We want the biaxial strain in the (001) plane at which Sr2ZrO4 (I4/mmm) has a density of 4.72 g/cm³. A deviation of up to 0.01 g/cm³ is acceptable. The calculations use RPBE in VASP. Runs are available only at 0, +0.8, +1.6 and +2.4 %.

First run: at 0 %, the result is 4.83 g/cm³. So far the value is too high. We know that stretching a crystal usually lowers its density. The search therefore moves to +1.6 %. The result is 4.72 g/cm³. The result is close enough to 4.72 g/cm³. The search is complete after two runs.